One at a time, 9 crystals that contain selenium are calculated with r2SCANh in VASP until one has a band gap of 1.57 eV, within 0.10 eV. The mean atomic mass of each candidate is already known and is listed below.

```
candidate    structure  mean atomic mass (u)
PbSe       zinc blende                 143.1
ZnSe       zinc blende                  72.2
WSe2          P6_3/mmc                 113.9
BeSe       zinc blende                  44.0
CaSe         rock salt                  59.5
PtSe2        CdI2 type                 117.7
CaSe       zinc blende                  59.5
CdSe       zinc blende                  95.7
PbSe         rock salt                 143.1
```

Among crystals that contain selenium, a higher mean atomic mass has mostly gone with a smaller band gap in earlier results. The search uses this as a guide, within crystals that contain selenium. ZnSe is calculated first and gives 2.51 eV. Above the target, so the search moves to a higher mean atomic mass. CdSe, with 95.7 u, gives 1.57 eV. The answer is CdSe, at 1.57 eV. Two runs were needed.